Search among crystals of space group R3m that contain sulfur for a wanted elastic constant C13

Aim: among 15 crystals of space group R3m that contain sulfur, find one with an elastic constant C13 of 44 GPa, within 1 GPa. Candidates are calculated one by one with PBEsol in the unnamed code.

Earlier calculations give the following volume per atom for the candidates.

```
candidate     volume per atom (Å³)
Zn5Cd2S7                    20.687
Mg2Zn2CdS5                  21.584
Zn2Cd3Te3S2                 27.763
Mg2Zn5Te6S                  28.030
Cd5Te2Se2S                  29.712
Li3TaSe3S                   29.200
MgGaInS4                    21.387
Hg5Te2Se2S                  30.295
Zn2Cd2SeS3                  22.689
Be4CdSe2S3                  17.118
Cd3HgSe3S                   27.404
CuAg3Ge4P4S4                20.469
Zn3Hg2SeS4                  22.183
Zn5Te2Se2S                  23.866
Mg4CdSe2S3                  24.357
```

Among crystals of space group R3m that contain sulfur, those with a larger volume per atom have mostly had a lower elastic constant C13 in earlier results. The choice follows this trend.

1. First run on Cd5Te2Se2S: 34 GPa.
2. Since the value is below the target, Cd3HgSe3S follows, with its smaller volume per atom of 27.404 Å³. It gives 39 GPa.
3. From a linear estimate the target lies at a volume per atom of about 25.096 Å³. Mg4CdSe2S3, with 24.357 Å³, comes nearest of those left and gives 38 GPa.
4. Contrary to the expected trend, Mg4CdSe2S3 ends up further from the target. The volume per atom does not account for everything. A smaller volume per atom should raise the result. Candidate Zn3Hg2SeS4 (22.183 Å³) gives 46 GPa.
5. Linear estimate from the last two results: volume per atom about 22.727 Å³. Closest remaining candidate Zn2Cd2SeS3 (22.689 Å³) gives 44 GPa.

This crystal meets the target within tolerance, found after five runs. End of search.